Which of these 12 crystals of space group Pnma has a transverse speed of sound of 1.2 km/s, within 0.1 km/s? The transverse speed of sound is calculated for one candidate at a time with r2SCAN in VASP. For reference, the table below gives the mean nearest-neighbour distance of the candidates, taken from earlier calculations.

\begin{tabular}{lr}
\hline
candidate & mean nearest-neighbour distance (Å) \\
\hline
PdGe & 2.4959 \\
SrZrO3 & 2.1867 \\
NbPtSi & 2.4858 \\
MoP & 2.4555 \\
IrGe & 2.4824 \\
SrH2 & 2.4742 \\
TlAgTe & 2.9975 \\
TlAgS & 2.7220 \\
CaH2 & 2.2897 \\
CaF2 & 2.3175 \\
MgH2 & 1.9782 \\
ZrMoSi & 2.6001 \\
\hline
\end{tabular}

For crystals of space group Pnma, the mean nearest-neighbour distance and the transverse speed of sound have mostly moved in opposite directions in earlier results. So we pick candidates with that in mind.

1. The first candidate is NbPtSi. Its transverse speed of sound comes out at 2.8 km/s.
2. Since the result is too high, we turn to TlAgTe, which has a larger mean nearest-neighbour distance (2.9975 Å). It gives 1.2 km/s.

This is the crystal we were looking for, so the search stops here.